### How to screen crystals that contain aluminium for a target formation energy

In this example, the question is which of 10 crystals that contain aluminium has a formation energy of -1.2581 eV/atom, within 0.0800 eV/atom. We calculate the formation energy for one candidate at a time, using PBEsol in VASP. Earlier calculations give the volume per atom of each candidate, listed in the table below.

| candidate | volume per atom (Å³) |
|---|---|
| Al4Co2Pt (Cm) | 12.954 |
| AlGa2InSbAs3 (Pmm2) | 25.406 |
| NbAlPb2O6 (P4/mmm) | 12.122 |
| Lu6AlGaO12 (R-3) | 12.518 |
| Na2AlAuCl6 (P4/mmm) | 25.080 |
| Zn2Al2GaInO8 (C2/m) | 10.513 |
| Sc2AlGaN4 (Pmmm) | 10.200 |
| Al2Ga6As7N (P3m1) | 21.258 |
| Al2Ga2In4SbAs7 (Amm2) | 26.088 |
| ScAlInN3 (C2/m) | 10.725 |

What do earlier results for crystals that contain aluminium tell us? Mostly, a larger volume per atom goes together with a higher formation energy, and we will let this guide the choice.

Starting with Al2Ga6As7N, the calculation yields -0.2666 eV/atom. Because the result is too high, we choose Al4Co2Pt, whose volume per atom of 12.954 Å³ is smaller. Its result is -0.5395 eV/atom. That is too high, so next is a crystal with a smaller volume per atom: Sc2AlGaN4, at 10.200 Å³. It gives -1.3035 eV/atom. That does it: Sc2AlGaN4 gives -1.3035 eV/atom, within range of -1.2581 eV/atom, after three runs.